Here is our question. Which of 13 films that contain boron has an ionisation energy of 7.735 eV, within 0.100 eV? We calculate the ionisation energy for one candidate at a time, using HSE06@PBE in GPAW 26.7.0. Keep in mind how the structures were prepared. They were relaxed earlier with PBE. Earlier calculations give the band gap of each candidate. The table below lists these values.

| candidate | crystal structure | film | band gap (eV) |
|---|---|---|---|
| AlB2AsP2(11-20) | P3m1 | 8.7 Å | 1.2 |
| LaBO3(010) | P2_1/m | 5.1 Å | 5.9 |
| Ca3BN3(110) | P4/mmm | 12.6 Å | 1.7 |
| Al3B2P5(100) | Imm2 | 3.6 Å | 2.2 |
| CsNa2BO3(100) | Pmmn | 11.7 Å | 3.8 |
| B3AsP2(110) | – | 10 Å, As at the surface | 1.3 |
| Sr2MgB2O6(100) | C2/m | 12.0 Å | 4.8 |
| BN(110) | zinc blende | 7.7 Å | 3.9 |
| Al3B3SbN5(11-20) | – | 9 Å, Sb at the surface | 1.9 |
| YInB2N4(010) | Cm | 4.3 Å | 1.7 |
| LiBO2(110) | I-42d | 6.0 Å | 7.0 |
| CsBSe3(001) | P2_1/c | 12.2 Å | 2.5 |
| GaBAs2(11-20) | R3m | 11.2 Å | 1.0 |

For films that contain boron, a larger band gap mostly goes with a higher ionisation energy. Earlier results show this. It helps us pick the next candidate.

1. Our first choice is Sr2MgB2O6(100). For it we obtain 5.761 eV.
2. The target is higher than this. We move to a crystal with a larger band gap. That is LiBO2(110), at 7.0 eV. The result is 7.829 eV.

Here we have found the crystal we were looking for. No more candidates need checking.